Picking one crystal from crystals of two elements by its density

Goal: find which of 12 crystals of two elements has a density of 1.668 g/cm³, within 0.300 g/cm³. The density is calculated for one candidate at a time with PET-MAD-S 1.6 in UPET.

The table gives the mean atomic mass of each candidate, known in advance.

| candidate | structure | mean atomic mass (u) |
|---|---|---|
| ZrGa | Pnma | 80.5 |
| Si11C | Pmm2 | 26.7 |
| Nb3W | Fm-3m | 115.6 |
| PbS | P4_2/mmc | 119.6 |
| LiBi | P4/mmm | 108.0 |
| MoSn | P2_13 | 107.3 |
| WSe3 | P-42_1m | 105.2 |
| TiO2 | P4_12_12 | 26.6 |
| GeSn | F222 | 95.7 |
| SrH2 | fluorite | 29.9 |
| AlRh | CsCl type | 64.9 |
| RuO2 | I4_1/amd | 44.4 |

In crystals of two elements, mean atomic mass is a useful guide, since earlier results mostly pair a higher mean atomic mass with a higher density. Starting with MoSn: 9.568 g/cm³. The value lies above the target. A lower mean atomic mass is called for, and Si11C, at 26.7 u, gives 2.438 g/cm³. That is too high, so the next candidate should have a lower mean atomic mass: TiO2, with 26.6 u, which gives 1.831 g/cm³. The search ends here, with this crystal as the answer.